Among 11 crystals of space group C222, one with a band gap of 3.302 eV, within 0.200 eV, is sought. Calculations with PW91 in VASP are run one candidate at a time. The crystal structures were relaxed beforehand with another method, PBEsol.

The table below gives the mean atomic mass of each candidate, which is already known.

\begin{tabular}{lr}
\hline
candidate & mean atomic mass (u) \\
\hline
HfTiV2O8 & 38.02 \\
ZrHf2TiO8 & 52.01 \\
Si2SnO6 & 30.10 \\
Hf2TiRuO8 & 52.83 \\
ZrTi2NbSi6Ge2 & 49.47 \\
Si2CO6 & 18.24 \\
TiSi2O6 & 22.23 \\
ZrSi2O6 & 27.04 \\
Ta2WSi6 & 79.36 \\
Si2GeO6 & 24.98 \\
WMo2Si6 & 60.47 \\
\hline
\end{tabular}

For crystals of space group C222, earlier results link the mean atomic mass and the band gap. A higher mean atomic mass mostly means a smaller band gap. The choice of candidates follows this rule.

First, ZrSi2O6 is calculated. The result is 5.172 eV. Too high. A crystal with a higher mean atomic mass is next. HfTiV2O8 has 38.02 u and gives 0.000 eV. By a linear estimate, the target needs a mean atomic mass of about 31.01 u. Among the remaining crystals, Si2SnO6 is closest at 30.10 u. Its result is 3.365 eV. This crystal meets the target. The search took three runs.